## Screening crystals with the Heusler structure by bulk modulus

The task is to find which of 12 crystals with the Heusler structure has a bulk modulus of 153 GPa, to within 3 GPa. We work through the candidates one by one. The calculations use PET-OMAD-S in UPET.

We already have the volume per atom for each candidate from earlier calculations. Here they are.

```json
[
  {"candidate": "ZrGaNi2", "volume per atom (Å³)": 13.7},
  {"candidate": "LiCd2Pt", "volume per atom (Å³)": 16.7},
  {"candidate": "Ga2IrRu", "volume per atom (Å³)": 13.5},
  {"candidate": "HfAlCu2", "volume per atom (Å³)": 14.5},
  {"candidate": "TiAlCu2", "volume per atom (Å³)": 13.2},
  {"candidate": "Sc2NiPd", "volume per atom (Å³)": 16.4},
  {"candidate": "LuNi2Sn", "volume per atom (Å³)": 15.8},
  {"candidate": "ZrAlCu2", "volume per atom (Å³)": 14.7},
  {"candidate": "TiAlPd2", "volume per atom (Å³)": 14.7},
  {"candidate": "LiPd2Sn", "volume per atom (Å³)": 15.2},
  {"candidate": "ZrZnCu2", "volume per atom (Å³)": 14.3},
  {"candidate": "LiAg2Si", "volume per atom (Å³)": 14.7}
]
```

The choice was guided by earlier results for crystals with the Heusler structure. In that group, those with a larger volume per atom mostly have a lower bulk modulus.

We start with ZrZnCu2. The result is 127 GPa. Since the result is too low, we look for a smaller volume per atom. Ga2IrRu has 13.5 Å³. Its result is 216 GPa. Since the result is too high, we look for a larger volume per atom. ZrGaNi2 has 13.7 Å³. Its result is 154 GPa. ZrGaNi2 gives 154 GPa, which is close enough to 153 GPa. The search is finished after three runs.